## Adjusting biaxial strain in the (001) plane to reach a chosen in-plane stress in Si3GeO8 (C2)

The task was to determine at which biaxial strain in the (001) plane Si3GeO8 (C2) has an in-plane stress of 0.683 GPa to within 0.100 GPa. I answered it with SCAN runs in VASP 6.6.1. I can only run calculations at the following settings: -2.4, -1.2, +1.2 and +2.4 %.

I started at +2.4 % and obtained 1.290 GPa.

The last value was too high. Because more stretching needs more tensile stress, I chose +1.2 % for the next run, and it gave 0.644 GPa.

The result lies within the tolerance of the target, so no further runs are needed.

Interpolating between the runs, exactly 0.683 GPa would be reached at about +1.27 %.